We search 10 crystals that contain aluminium for one whose minimum direct gap equals 1.137 eV within 0.100 eV. Each candidate requires a calculation with optB88-vdW, carried out in VASP 6.6.1. The geometries entering these calculations come from an earlier relaxation with PBEsol. Each candidate's mean atomic mass is available beforehand and is shown in the table.

```
candidate   structure  mean atomic mass (u)
AlIn3P4         P-43m                  61.9
Al2Ga4AsP5       Pmm2                  46.9
ScAlO3           Pnma                  24.0
BaAlBO3F2       P-62c                  32.6
GaAlAs2           R3m                  61.6
LuYAl2O6       P4/mmm                  41.4
Al2CO           P-6m2                  20.5
Al3GaO6           R-3                  24.7
Al2AsP           P3m1                  40.0
Al2GaInO6          Cm                  33.5
```

For crystals that contain aluminium, earlier results indicate that a higher mean atomic mass mostly goes with a smaller minimum direct gap, and the choice of candidates is guided by this.

The search opens with Al2GaInO6. Its minimum direct gap is 2.297 eV. Too high. We move to a higher mean atomic mass and take LuYAl2O6, whose mean atomic mass is 41.4 u. The result is 3.687 eV. This departs from the rule of thumb: LuYAl2O6 lies further from the target. The mean atomic mass is thus not the only factor, and the search proceeds. Since the value lies above the target, AlIn3P4 follows, with its higher mean atomic mass of 61.9 u. It yields 1.183 eV. The result falls within the tolerance, and the search among the crystals stops here after three runs.